At which pressure does SiPbP2 (P3m1) reach a lattice parameter a of 3.76 Å, within 0.01 Å? We determine this by optB88-vdW calculations with SIESTA. For this question, only the settings 0, 2, 4 and 8 GPa are open to us in the runs.

The starting point is 0 GPa, with a result of 3.81 Å. Known from physics: pressure usually shortens the lattice parameters. With the current value too high, the search moves to 2 GPa and obtains 3.76 Å. This lies within the tolerance around the target of 3.76 Å, so the search ends after two runs.